At which share of Na replaced by K does the mean nearest-neighbour distance of NaH (rock salt) reach 2.7931 Å, within 0.0200 Å? Calculations with PBEsol in GPAW 26.7.0 answer this. Only 0, 25, 50, 75 and 100 % are possible as settings for the runs.

The search starts at 75 %. The result is 2.7099 Å. Too low so far. To learn the direction, a second run is made at 100 %, giving 2.7863 Å. This is within the tolerance, and the search ends after two runs.